Target Young's modulus of VMoGe4 (Cmme): scan over share of Ge replaced by Si

We searched for the share of Ge replaced by Si that brought the Young's modulus of VMoGe4 (Cmme) to 341.0 GPa, within 3.0 GPa, using PBEsol calculations in the unnamed plane-wave code. Runs could be carried out only at 0, 25, 50, 87.5 and 100 %.

The search began with a run at 0 % and a result of 305.7 GPa. The opening run sat at one end of the range of settings, and its result was too low. That left settings on one side only, and the run at 50 % that followed gave 341.7 GPa.

This was close enough to the target, and we stopped the search at that point. From interpolation between the runs, the setting for exactly 341.0 GPa was estimated at about 49.0 %.